### Crystals that contain boron with a prescribed maximum atomic spin moment

Among 9 crystals that contain boron, the one sought has a maximum atomic spin moment of 0.512 μB, allowing 0.070 μB. Its maximum atomic spin moment is obtained candidate by candidate with WC in SIESTA. The crystal structures had been relaxed with PBEsol before these calculations.

The table lists the density of states near the Fermi level for each candidate, known from earlier calculations.

| candidate | DOS within 0.2 eV of the Fermi level (states/eV per atom) |
|---|---|
| Fe2MoB4 (Immm) | 0.517 |
| Fe2CoNiB2 (Cm) | 0.876 |
| FeCo2NiB2 (Fmm2) | 1.001 |
| MnFeB8 (P2/m) | 0.196 |
| MnWB8 (P2/m) | 0.147 |
| Fe2CoPdB2 (Cm) | 0.793 |
| MnMoB8 (P2/m) | 0.146 |
| Fe2CoPtB2 (Cm) | 0.796 |
| MnCrB8 (P2/m) | 0.216 |

Earlier results for crystals that contain boron show that those with a higher density of states near the Fermi level mostly have a larger maximum atomic spin moment. This guides the choice among the candidates.

1. For Fe2MoB4, the first candidate, the calculation gives 0.777 μB.
2. Since the result exceeds the target, MnFeB8 follows, its density of states near the Fermi level being lower at 0.196 states/eV per atom. The result is 0.557 μB.

With this result, the crystal sought has been found, and the search stops after two runs.